The question is at which share of N replaced by P the maximum zone-centre vibration frequency of BN (wurtzite) reaches 1005 cm⁻¹, within 20 cm⁻¹. We answer it with r2SCAN+D4 calculations in the unnamed code. Keep in mind that calculations are possible at 0, 33.3, 66.7, 83.3 and 100 % and at no other settings.

We start at 66.7 % and obtain 947 cm⁻¹. The value is below the target. A single run does not show the direction, so we try 83.3 % next and obtain 877 cm⁻¹.

Wrong direction. A run on the other side, at 33.3 %, gives 1004 cm⁻¹. With this, the target of 1005 cm⁻¹ is met within the tolerance, and the search stops.